Searching among point defects in crystals that contain gallium for a chosen maximum gap near the Fermi level

The question here is which of 11 point defects in crystals that contain gallium has a maximum gap near the Fermi level of 2.501 eV, within 0.030 eV. The maximum gap near the Fermi level is calculated with LDA in GPAW 26.7.0, one candidate at a time.

The table below lists the distance to the site's neighbours of each candidate, taken from earlier calculations.

| candidate | crystal structure | defect | mean distance to neighbours (Å) |
|---|---|---|---|
| GaInS2 | – | 25% Ge, sheet | 2.4854 |
| GaP | I-4m2 | Se-doped, +2.4% biaxial strain in the (001) plane, cell of 32 atoms | 2.5363 |
| AlGaSbAs | P3m1 | Te-doped, −2% biaxial strain in the (0001) plane, cell of 36 atoms | 2.6471 |
| AlGa2InAs4 | Cm | Sn-doped, cell of 32 atoms | 2.6083 |
| Al2GaAsP2 | I-4m2 | 25% Pb | 2.6864 |
| Ga5BP6 | P3m1 | S-doped, cell of 36 atoms | 2.3922 |
| AgGaS2 | I-42d | Na-doped, cell of 32 atoms | 2.5722 |
| AlGaIn2O6 | P-6m2 | 16.7% F | 1.9527 |
| GaIn3P4 | P-43m | 12.5% Te | 2.7738 |
| Ga3AlN4 | P-43m | B-doped, cell of 32 atoms | 1.6299 |
| Al3Ga4As7 | Cm | Te-doped, cell of 28 atoms | 2.6791 |

Earlier results help here. Among point defects in crystals that contain gallium, those whose distance to the site's neighbours is larger mostly have a maximum gap near the Fermi level that is smaller, and this guides the choice. The first candidate is GaInS2 with 25% Ge, and its maximum gap near the Fermi level comes out as 0.980 eV. The result is too low. Following the rule of thumb, we pick B-doped Ga3AlN4, which has a smaller distance to the site's neighbours of 1.6299 Å, and obtain 2.505 eV. That settles the search: this crystal is the one that was looked for.